We want to find the share of Ag replaced by Cu at which CoAg (WC type) has a net spin moment per atom of 0.79 μB, give or take 0.01 μB. The runs use LDA in GPAW. Calculations are possible at 0, 25, 50, 75 and 100 %, and at no other settings.

At 25 %, the first calculation comes out at 0.81 μB.
Too high so far. A second run at 75 % will show which direction to take, and it gives 0.74 μB.
The last two results, joined by a straight line, point to about 39 %. Running at the nearest available setting, 50 %, gives 0.79 μB.
This is within the tolerance of the target, so the search stops here.